## The formation energy of crystals of space group C2/m: a search for a target value

The question is this. Which of 11 crystals of space group C2/m has a formation energy of -0.77 eV/atom, within 0.07 eV/atom? The formation energy is calculated for one candidate at a time, with PBEsol in the unnamed code.

Below, the candidates appear with their known mean atomic mass.

```
candidate   mean atomic mass (u)
TiNi4Mo                    63.10
V3WO8                      38.72
Mn2CuIr                    91.41
Sr3Ru2S7                   57.45
ZrHf2Ti2N5                 61.40
In3Sn                     115.79
Mn2CrSe3                   66.46
YCN                        38.31
Cd3Se4                     93.30
NbW2Mo3                   124.74
BaSe3                      93.56
```

Among crystals of space group C2/m, a higher mean atomic mass mostly goes with a higher formation energy. We use this to guide the search.

The search starts with ZrHf2Ti2N5, which gives -1.87 eV/atom.

Too low. We move to a higher mean atomic mass and select BaSe3, with 93.56 u. There the value is -1.03 eV/atom.

The result lies below the target. We therefore turn to a crystal with a higher mean atomic mass: In3Sn, at 115.79 u. Its value is -0.01 eV/atom.

The search ends here without a match. The results so far, together with the rule that guided the search, place the wanted crystal at a mean atomic mass between 93.56 u and 115.79 u. None of the untried candidates lies in that range. The closest result was that of BaSe3, at -1.03 eV/atom.